### Finding the share of As replaced by P at which In2CdSnAs4 (I-42m) reaches the wanted Debye temperature

You want to know what share of As replaced by P brings the Debye temperature of In2CdSnAs4 (I-42m) to 290.66 K, give or take 3.00 K. I find out with PET-OMat-S in UPET. The available runs cover 0, 25, 50, 75 and 100 %, with nothing in between.

The first run, at 0 %, gives 221.65 K. A value below the target came from the very first run, which used an extreme setting. Only the settings on the opposite side are left, and 25 % is tried next, giving 239.24 K.

From the last two runs, a linear estimate gives about 98 %. The nearest available setting is 100 %, and there I get 289.70 K. That is within the tolerance, and the search stops here.